A target lattice thermal conductivity at 300 K among crystals that contain antimony

Which of 17 crystals that contain antimony has a lattice thermal conductivity at 300 K of 53.6 W/(m K), within 0.9 W/(m K)? The lattice thermal conductivity at 300 K is calculated with PBEsol in VASP, one candidate at a time.

Known values of the Debye temperature, from earlier calculations:

\begin{tabular}{lrr}
\hline
candidate & structure & elastic Debye temperature (K) \\
\hline
AlGa2In2Sb5 & R3m & 225 \\
Al2GaSb3 & P3m1 & 272 \\
AlGaIn2Sb4 & R3m & 221 \\
Al2SbP & P3m1 & 356 \\
Al4Sb3P & R3m & 312 \\
Al2BSbP2 & P3m1 & 478 \\
Ga4SbAs3 & P-43m & 306 \\
YNiSb & half-Heusler & 352 \\
Ga3SbAsP & P3m1 & 311 \\
Al3GaSb4 & I-42m & 273 \\
AlInSbP & Pmm2 & 282 \\
LuNiSb & half-Heusler & 320 \\
Al2GaIn2Sb5 & R3m & 231 \\
Al4Sb3P & P-43m & 316 \\
AlIn4Sb5 & R3m & 206 \\
AlGa2InSb4 & P3m1 & 231 \\
Ga5In3Sb8 & I-4m2 & 219 \\
\hline
\end{tabular}

In earlier results for crystals that contain antimony, Debye temperature and lattice thermal conductivity at 300 K mostly rise together. A candidate with a higher Debye temperature is therefore expected to have a higher lattice thermal conductivity at 300 K. For AlGaIn2Sb4, the first candidate, the lattice thermal conductivity at 300 K comes out as 10.8 W/(m K). Since the value is too low, Al2BSbP2 is tried next for its higher Debye temperature of 478 K. It gives 53.9 W/(m K). The result lies within the tolerance, so this is the crystal being sought.